Which of 14 films with (10-10) faces has an ionisation energy of 7.42 eV, within 0.09 eV? The ionisation energy is calculated with PBE in Quantum ESPRESSO 7.5, one candidate at a time.

The band gap of each candidate is known from earlier calculations and is listed below.

| candidate | crystal structure | film | band gap (eV) |
|---|---|---|---|
| ScInO3(10-10) | P6_3/mmc | 6.0 Å | 1.49 |
| BP(10-10) | wurtzite | 16.6 Å | 0.47 |
| InAs(10-10) | wurtzite | 15.1 Å | 0.34 |
| K2TiF6(10-10) | P-3m1 | 20.2 Å | 4.74 |
| AlGa2In3As3P3(10-10) | P31m | 18.5 Å | 0.68 |
| CdSe(10-10) | – | 8 Å, Se at the surface | 1.32 |
| ScGa3N4(10-10) | – | 11 Å, Sc at the surface | 1.30 |
| ZnO(10-10) | wurtzite | 8.5 Å | 1.05 |
| Zn3Se2O(10-10) | – | 10 Å, O at the surface | 0.92 |
| AlInSe3(10-10) | R32 | 3.9 Å | 1.32 |
| NaS(10-10) | P-62m | 11.1 Å | 0.30 |
| AlGa2In3N6(10-10) | P31m | 10.1 Å | 0.85 |
| Al3GaIn2N6(10-10) | P31m | 4.9 Å | 0.74 |
| MgZn3Cd2O6(10-10) | – | 10 Å, Cd at the surface | 1.13 |

For films with (10-10) faces, earlier results indicate that a larger band gap mostly goes with a higher ionisation energy. The search uses this relation. We start with AlGa2In3N6(10-10), which gives 5.39 eV. The value is too low. Moving to a larger band gap, we calculate K2TiF6(10-10), whose band gap is 4.74 eV, and obtain 7.42 eV. With a result this close to 7.42 eV, this crystal is the one looked for, and the search is complete.